On the choice of biaxial strain in the (0001) plane for a specified density of states near the Fermi level in NiS (NiAs type)

We determine the biaxial strain in the (0001) plane for which the density of states near the Fermi level of NiS (NiAs type) comes to 0.760 states/eV per atom, within 0.005 states/eV per atom, by a sequence of calculations with PBE in VASP. At settings other than 0, +1.2, +2.4 and +3.6 %, no runs could be done.

The search begins at 0 %, where the result is 0.665 states/eV per atom. The first run was made at one end of the available range of settings, and its value was too low. Only settings on one side therefore remain, and the next run, at +2.4 %, gives 0.718 states/eV per atom. Drawing a straight line through the two most recent results gives an estimate of about +4.3 %. At the nearest available setting, +3.6 %, the value is 0.758 states/eV per atom. The result therefore agrees with the target of 0.760 states/eV per atom within the tolerance, and no further run is needed.